Which of 11 crystals that contain cadmium has a longitudinal speed of sound of 3.19 km/s, within 0.09 km/s? We calculate the longitudinal speed of sound for one candidate at a time, with MACE-MPA-0+D3(BJ) in MACE.

Earlier calculations give the mean nearest-neighbour distance of each candidate. The table lists them.

| candidate | structure | mean nearest-neighbour distance (Å) |
|---|---|---|
| Mg3CdO4 | Amm2 | 1.989 |
| Mg2Zn3Cd3O8 | Pm | 2.021 |
| CdPbSeS | R3m | 2.826 |
| MgIn4CdO8 | F-43m | 2.139 |
| InCdAgSe3 | Cm | 2.606 |
| CdS | zinc blende | 2.543 |
| Cd4Hg2SeS5 | P3m1 | 2.556 |
| Zn3Cd3Se5S | P3m1 | 2.489 |
| MgCd2HgTe4 | Cm | 2.808 |
| CdSn5O6 | Cm | 2.206 |
| ZnCdSnO4 | Pmma | 2.045 |

A rule of thumb guides the next pick. In earlier results for crystals that contain cadmium, those with a larger mean nearest-neighbour distance mostly have a lower longitudinal speed of sound.

For MgCd2HgTe4, the first candidate, the longitudinal speed of sound is 3.07 km/s. Too low. InCdAgSe3 has a smaller mean nearest-neighbour distance, namely 2.606 Å, so it comes next. It gives 3.25 km/s. So the search has found its crystal. It took two runs.